We calculate the lattice parameter a of LiAlSe2 (I-42d) with PET-OMAD-S in UPET at several values of the share of Se replaced by Te, and stop when it reaches 5.833 Å within 0.020 Å. At present the workflow accepts just the settings 0, 25, 75 and 100 %.

The first run, at 100 %, gives 6.314 Å. At the outermost setting the first run gives a value that is too high. The remaining candidates all lie on one side, and the next run, with 75 %, gives 6.205 Å. We keep the direction and extend the step to 25 %. The result is 5.964 Å. The change goes the right way but does not reach the target yet. A run further on, at 0 %, gives 5.835 Å. This lies within the tolerance, and the search closes after four runs.

The table below lists all runs described above, in the order in which we made them.

```
share replaced (%)  a (Å)
100                 6.314
75                  6.205
25                  5.964
0                   5.835
```